Finding the biaxial strain in the (001) plane at which ZrHfTi2Si8 (Cm) reaches a target density

For ZrHfTi2Si8 (Cm), the aim is to find the biaxial strain in the (001) plane at which the density comes to 5.31 g/cm³, within 0.01 g/cm³, using PBE calculations in VASP 6.6.1. Within this work, runs are possible at -0.5, 0, +0.5 and +1 % and at no other settings.

At +0.5 %, the first run yields 5.24 g/cm³. It is known that stretching a crystal usually lowers its density. With the present value too low, the next run therefore uses 0 %, which yields 5.27 g/cm³.

Drawing a straight line through the last two results puts the target at about -0.67 %, so the next run is at -0.5 %, the nearest setting available. It gives 5.31 g/cm³. The tolerance is satisfied at this point, which concludes the search.